## Band gap as a selection criterion within crystals that contain iodine

This section describes a search among 11 crystals that contain iodine for a band gap of 1.1 eV, within a tolerance of 0.1 eV. Each candidate was calculated in turn with PBEsol+D3(BJ) as implemented in GPAW 26.7.0.

Below, the candidates are listed together with their formation energy from earlier calculations.

```
candidate  structure  formation energy (eV/atom)
K4IBrCl2        P2/m                      -2.008
SrCaAsI         Pmm2                      -1.180
Ag3IO          Pm-3m                      -0.094
Cu3IO          Pm-3m                      -0.078
Mg2PI            R3m                      -0.689
LiICl2          R-3m                      -0.962
CsICl2          R-3m                      -1.454
CsBa2PI2       P-6m2                      -1.612
NaICl2          R-3m                      -1.098
Hg2PI           P3m1                      -0.123
Cu2PI           P3m1                       0.112
```

Among crystals that contain iodine, a higher formation energy mostly goes with a smaller band gap, according to earlier results. This guides which candidate to try next.

We started with Hg2PI, which gives 0.0 eV. The value lies below the target. A crystal with a lower formation energy is therefore next: LiICl2, whose formation energy is -0.962 eV/atom. It gives 1.4 eV. A straight line through the last two results puts the target at a formation energy of about -0.782 eV/atom. Of the candidates left, Mg2PI comes nearest (-0.689 eV/atom), and it gives 1.1 eV. The search is complete: this is the crystal being looked for.